The question is which of 10 crystals that contain barium has an electronic permittivity of 5.264, within 0.100. The electronic permittivity is calculated with PBEsol in VASP 6.6.1, one candidate at a time. Earlier calculations give the following band gaps for the candidates:

```
candidate   structure  band gap (eV)
BaNaCeAsO6      F-43m            1.7
Ba2CuClO2        R-3m            2.3
BaSrF4         P4/nmm            6.7
Ba2SnS3         P-3m1            1.4
BaF2            P-62m            6.4
BaSrF4           R-3m            6.7
BaSiO3           Amm2            3.0
BaSbClO2         Cmcm            2.9
Ba2SrSO6        Fm-3m            3.6
Ba3SeS2         P-6m2            2.0
```

A rule of thumb from earlier work on crystals that contain barium: where the band gap is larger, the electronic permittivity is mostly lower. This guides the choice here. The first candidate is Ba2SrSO6, and its electronic permittivity comes out at 4.194. That is too low, so the next candidate should have a smaller band gap: Ba3SeS2, with 2.0 eV. It gives 5.208. So this crystal is the one, found after two runs.